Which of 12 crystals that contain fluorine has a minimum direct gap of 5.394 eV within 0.300 eV? To answer this, the minimum direct gap was calculated candidate by candidate using PBE+D3 in CP2K 2026.2. Structural relaxation was carried out beforehand with PBE.

Known values of the mean atomic mass for the candidates are as follows.

```
candidate  structure  mean atomic mass (u)
CaLiGaF6       P-31c                  25.6
BaZnPF        P4/nmm                  63.2
CaLiInF6       P-31c                  30.6
CaLiAlF6       P-31c                  20.9
BaCa2F6         Immm                  36.8
Ca3PbF8         Cmmm                  40.0
Cs2GaAgF6      Fm-3m                  55.7
Mg3PbF8         Cmmm                  36.0
BaZnAsF       P4/nmm                  74.2
MgZnF4       P-42_1m                  27.6
Sr3PbF8         Cmmm                  51.8
Ca2NF           R-3m                  28.3
```

For crystals that contain fluorine, earlier results indicate that the minimum direct gap tends to be smaller when the mean atomic mass is higher. This was used to select the next candidate. First, BaZnPF was calculated. The result is 0.434 eV. The result is too low. The next candidate, CaLiInF6, has a lower mean atomic mass (30.6 u) and gives 5.509 eV. This crystal meets the criterion, and the search stops here.